**Finding a crystal with a set ionisation energy among films with (110) faces that contain sulfur**

Which of 12 films with (110) faces that contain sulfur has an ionisation energy of 5.42 eV, within 0.09 eV? I calculate the ionisation energy one candidate at a time with PBEsol in Quantum ESPRESSO 7.5. For each candidate, the mean nearest-neighbour distance is already known from earlier calculations:

```
candidate      crystal structure                     film  mean nearest-neighbour distance (Å)
Zn2SO(110)                P4/mmm                    9.5 Å                               2.1765
ZnS(110)             zinc blende                   11.4 Å                               2.2793
HgS(110)             zinc blende                   18.7 Å                               2.5080
BaS(110)                       –  11 Å, Ba at the surface                               3.0706
VGaS4(110)                  Cmcm                   11.3 Å                               2.1480
CsKS(110)           half-Heusler                   10.9 Å                               3.1890
Ba3Sr2S5(110)                  –  11 Å, Sr at the surface                               3.0038
Pb5Se4S(110)              I4/mmm                    9.1 Å                               2.9478
Ba2MgSO6(110)              Fm-3m                   11.0 Å                               1.9438
MgS(110)               rock salt                    7.3 Å                               2.4535
Si3SO5(110)                    –   11 Å, S at the surface                               1.6560
Hg3SeS2(110)                   –  12 Å, Se at the surface                               2.5092
```

Among films with (110) faces that contain sulfur, a larger mean nearest-neighbour distance has mostly gone with a lower ionisation energy in earlier results. This guides which candidate I try next.

I start with Hg3SeS2(110), which gives 5.25 eV. Since the value falls short, I move to a smaller mean nearest-neighbour distance and choose HgS(110) (2.5080 Å). The result is 5.47 eV. This crystal meets the target, which ends the search after two runs.